The target is a volume per atom of 11.205 Å³ for CuO (P4_2/mmc), with a tolerance of 0.020 Å³. We vary the biaxial strain in the (001) plane and calculate each setting with PBE in GPAW 26.7.0. The choice is limited to -2.25, -1.5, -0.75 and 0 %. Runs at other settings are not possible.

A first run at -2.25 % yields 11.008 Å³. The result so far is too low, and stretching a crystal usually gives it more volume. On that basis the search continues with -1.5 %, which returns 11.113 Å³. A linear estimate from the last two runs puts the target near -0.84 %. We run at -0.75 %, the closest setting available, and get 11.218 Å³. The result lies within the tolerance, which completes the search after three runs.